### Finding a crystal with a chosen effective hole mass among crystals of space group R-3m

There are 14 crystals of space group R-3m to choose from. We look for one with an effective hole mass of 0.359 mₑ, within 0.050 mₑ. The effective hole mass is calculated with r2SCAN in the unnamed code, one candidate at a time. We start from known values. The table shows the minimum direct gap of each candidate, taken from earlier calculations.

\begin{tabular}{lr}
\hline
candidate & minimum direct gap (eV) \\
\hline
Sc4GaN5 & 1.7 \\
Zr4HfO10 & 4.2 \\
SrCaO2 & 4.1 \\
ScAgO2 & 3.3 \\
Ag2HCl & 0.7 \\
RbKSn2O3 & 1.4 \\
Si5PbN8 & 1.6 \\
Cs2Pb2O3 & 1.6 \\
CdPbSe2 & 1.0 \\
CsIBr2 & 2.4 \\
Sc3GaN4 & 2.0 \\
ZrSi5N8 & 2.2 \\
KAsO2 & 2.0 \\
MgSn3C4N8 & 2.2 \\
\hline
\end{tabular}

Earlier data on crystals of space group R-3m help here. In these, the effective hole mass is mostly larger where the minimum direct gap is larger. This tells us which candidate to try. First comes Si5PbN8. The calculated effective hole mass is 0.955 mₑ. Too high. We move to a smaller minimum direct gap and choose CdPbSe2 (1.0 eV). The result is 0.404 mₑ. This crystal meets the tolerance. The search ends after two runs.